We now ask which of 12 crystals of space group P-6m2 has an effective hole mass of 2.3 mₑ, within 0.1 mₑ. The effective hole mass is calculated with PBE in the unnamed code, one candidate at a time.

For reference, we list the band gap of each candidate. These values come from earlier calculations.

| candidate | band gap (eV) |
|---|---|
| Mn2AsCl | 0.615 |
| Pb6TeSe4S | 0.890 |
| AuBiS2 | 0.879 |
| Lu2ScAlO6 | 2.927 |
| CaZnO2 | 0.770 |
| La2BeSb2Te | 0.643 |
| Al2CuAuO4 | 1.008 |
| La2ScGaO6 | 3.065 |
| Li2GaInO4 | 2.033 |
| ScAlBi2O6 | 1.288 |
| HfGaN2F | 1.538 |
| Sc3InN4 | 1.207 |

The choice is guided by what earlier results show for crystals of space group P-6m2. Within this group, a larger band gap mostly comes with a larger effective hole mass.

We start the search with ScAlBi2O6 and obtain 1.4 mₑ. That lies below the target, so we look for a larger band gap. The choice is Lu2ScAlO6, whose band gap is 2.927 eV, and the result is 1.5 mₑ. We are below the target, and a crystal with a larger band gap comes next: La2ScGaO6, at 3.065 eV. Its result is 2.5 mₑ. So the search ends without a match. Taking the results so far together with the rule that guided the search, the crystal we want should have a band gap between 2.927 eV and 3.065 eV, yet none of the candidates we have not tried falls in that range. The closest we came was La2ScGaO6, at 2.5 mₑ.